**Choice of share of S replaced by P for a target lattice parameter b of Zn2CdSeS2 (Cm)**

The lattice parameter b of Zn2CdSeS2 (Cm) should reach 3.961 Å, within 0.004 Å. The share of S replaced by P needed for this is found by PBE calculations in VASP. Results can be obtained for 0, 8.33, 12.5 and 25 %, but not for intermediate or other settings.

At 0 %, the first run yields 4.008 Å.

With the value of the first run too high at the extreme setting, the search can proceed in one direction only. It continues with 8.33 %, giving 3.987 Å.

The step was too small. Going further, to 25 %, gives 3.918 Å.

A straight line through the last two runs reaches the target at about 14.6 %. The nearest available setting, 12.5 %, gives 3.964 Å.

This satisfies the target within tolerance, and the search ends.

The runs described above are collected below in the order performed.

```
share replaced (%),b (Å)
0,4.008
8.33,3.987
25,3.918
12.5,3.964
```